Volume per atom of ThP2 (Pnma) as a function of share of Th replaced by Y

For ThP2 (Pnma), the share of Th replaced by Y is varied until the volume per atom reaches 18.9 Å³, within 0.1 Å³. Each value comes from PBEsol in the unnamed code. Settings available for runs: 0, 25, 50, 75 and 100 %. Intermediate values are not covered.

Starting at 0 %, the result is 21.1 Å³.

50 % is tried next and gives 19.7 Å³. It was the only direction left, because the first run used an extreme setting and its value was too high.

A straight line through the last two runs reaches the target at about 79 %. The nearest available setting is 75 %, which gives 19.0 Å³.

This is within the tolerance, so the search ends.